Using PBEsol calculations in VASP 6.6.1, one crystal at a time, we look among 9 crystals that contain scandium for a mean nearest-neighbour distance of 2.0262 Å, within 0.0200 Å. Before any calculation, the mean atomic mass of all candidates is known. It is listed below.

\begin{tabular}{lr}
\hline
candidate & mean atomic mass (u) \\
\hline
LaSc4InN6 (C2/m) & 43 \\
Sc2AlInN4 (P3m1) & 36 \\
ScTi6Nb (P-6m2) & 53 \\
Y3Sc3AlN7 (Cm) & 38 \\
Sc3GaN4 (I4/mmm) & 33 \\
Sc3InBN5 (I4mm) & 33 \\
ScInAu2S4 (P222\_1) & 85 \\
CaSc2TiO6 (Imm2) & 27 \\
Y2Sc2AlN5 (Cm) & 36 \\
\hline
\end{tabular}

Among crystals that contain scandium, earlier results show that a higher mean atomic mass mostly goes with a larger mean nearest-neighbour distance. This trend helps us decide which candidate to try next.

For Sc3InBN5, our first candidate, the result is 1.9173 Å. This is too low, so we turn to a crystal with a higher mean atomic mass: Y3Sc3AlN7, whose mean atomic mass is 38 u. It gives 2.2045 Å. We are above the target and therefore move to a lower mean atomic mass. For Sc2AlInN4, at 36 u, we find 2.0219 Å. The result meets the condition, so this is the crystal sought, found after three runs.